For InSbSe3 (R3m), the biaxial strain in the (0001) plane is varied until the density reaches 6.198 g/cm³ within 0.007 g/cm³. All runs use PBEsol+D3 in SIESTA. Calculations can be performed at -1.5, -0.75, 0, +0.75 and +1.5 % only.

A first calculation at +0.75 % gives 6.223 g/cm³.

+1.5 % is chosen next because the value is too high and stretching a crystal usually lowers its density. The calculation returns 6.193 g/cm³. The result matches the target 6.198 g/cm³ within the tolerance, so no further runs are needed.